# Searching crystals that contain sodium for a target minimum direct gap

Among 13 crystals that contain sodium, we want the one whose minimum direct gap lies within 0.10 eV of 2.22 eV. We calculate the minimum direct gap for one candidate at a time with RPBE, using GPAW. Structural relaxation was done separately, with PBE, ahead of the calculations reported here.

The mean atomic mass is already known for every candidate and is listed below.

| candidate | mean atomic mass (u) |
|---|---|
| Na2TaNbO6 (P4/mmm) | 42 |
| Na2AuP (Cmcm) | 68 |
| Na2Hf2O5 (P4/mmm) | 54 |
| NaLaZr2O6 (Pmm2) | 44 |
| Na2TaNbO6 (Fm-3m) | 42 |
| NaLaHf2S6 (Amm2) | 71 |
| NaLaSeO (R3m) | 64 |
| K2NaNb3O9 (P3m1) | 35 |
| K2NaNb3Se9 (P3m1) | 73 |
| NaLiTaNbO6 (R3) | 40 |
| Na2TaNbO6 (P4/m) | 42 |
| Na3BiSbCl9 (P3m1) | 51 |
| NaC (I4_1/acd) | 18 |

In earlier results for crystals that contain sodium, candidates with a higher mean atomic mass mostly showed a smaller minimum direct gap. That trend guides the selection here.

Run 1: Na3BiSbCl9, giving 2.83 eV. That is above the target, so the next candidate should have a higher mean atomic mass: NaLaSeO, whose mean atomic mass is 64 u. It gives 2.26 eV. That meets the requirement, and this crystal is the one the search was after. The search took two runs.